Matching a target density within crystals of space group I-42d

Using LDA in VASP, candidates among 11 crystals of space group I-42d are calculated one by one until one has a density within 0.2 g/cm³ of 4.6 g/cm³.

Known in advance is the mean atomic mass of every candidate:

```
candidate  mean atomic mass (u)
ZnGaAs2                      71
ZnGeP2                       50
CO2                          15
CdSnAs2                      95
CdGeAs2                      84
CdSiP2                       51
PbO2                         80
AgInTe2                     119
SiO2                         20
ZnSiP2                       39
SiN2                         19
```

To choose the next candidate, use the trend seen earlier for crystals of space group I-42d: those with a higher mean atomic mass mostly have a higher density. Starting with SiO2, the result is 2.3 g/cm³. Below the target: a higher mean atomic mass is needed, and ZnGaAs2, at 71 u, gives 5.5 g/cm³. The straight line through the last two points meets the target at a mean atomic mass near 57 u. The candidate closest to this is CdSiP2 (51 u): 4.1 g/cm³. Based on the results so far and the search rule, the mean atomic mass of the wanted crystal should lie between 51 u and 71 u. None of the untried candidates has a value there, so the search stops without a result. The closest value, 4.1 g/cm³, belongs to CdSiP2.